### Finding the share of S replaced by Se that gives BaS (rock salt) a chosen Young's modulus

The target is a Young's modulus of 52.09 GPa for BaS (rock salt), with a tolerance of 0.40 GPa. Runs with PET-OMat-S in UPET are made at different values of the share of S replaced by Se until it is met. Runs can be carried out at 0, 25, 50, 75 and 100 %, and at no other setting.

Starting at 25 %, the calculation returns 58.47 GPa.

This value is too high. One run does not show which way to move, so a second run is made at 0 %. It gives 60.67 GPa.

A linear estimate from the last two results points to about 97 %. The closest setting that can be used is 100 %. It yields 51.95 GPa.

This meets the target of 52.09 GPa within the tolerance. Three runs were needed in total.

All runs discussed so far are collected in the following table, in the order of their execution.

| share replaced (%) | Young's modulus (GPa) |
|---|---|
| 25 | 58.47 |
| 0 | 60.67 |
| 100 | 51.95 |